The target is a transverse speed of sound of 3.00 km/s, within 0.06 km/s, and the candidates are 9 crystals of space group Pmmm that contain ruthenium. Calculations with MACE-MPA-0 in MACE are run for one of them at a time. The following table lists the mean nearest-neighbour distance for each candidate, taken from earlier calculations.

| candidate | mean nearest-neighbour distance (Å) |
|---|---|
| MnFe2Ni7Ru2 | 2.523 |
| MnPd2Pt2Ru3 | 2.672 |
| MnRu3 | 2.634 |
| TaRu2W | 2.752 |
| Al6CoRh3Ru2 | 2.559 |
| Ta3NbRu4 | 2.732 |
| BaSrZrRuO6 | 2.212 |
| CoAgRu2 | 2.540 |
| TaNbRu2 | 2.759 |

Among crystals of space group Pmmm that contain ruthenium, a larger mean nearest-neighbour distance has mostly gone with a lower transverse speed of sound in earlier results. We use this to decide which candidate to try. For Ta3NbRu4, the first candidate, the transverse speed of sound is 2.24 km/s. Since the value is too low, we pick a candidate with a smaller mean nearest-neighbour distance. That is CoAgRu2, at 2.540 Å, which yields 2.50 km/s. The value falls short, so we go to MnFe2Ni7Ru2, whose mean nearest-neighbour distance of 2.523 Å is smaller. We obtain 3.41 km/s. The search closes here without finding the crystal. From what we have computed, and from the rule that steered us, its mean nearest-neighbour distance ought to lie between 2.523 Å and 2.540 Å. There is, however, no remaining candidate in that range. Of everything tried, MnFe2Ni7Ru2 came closest, with 3.41 km/s.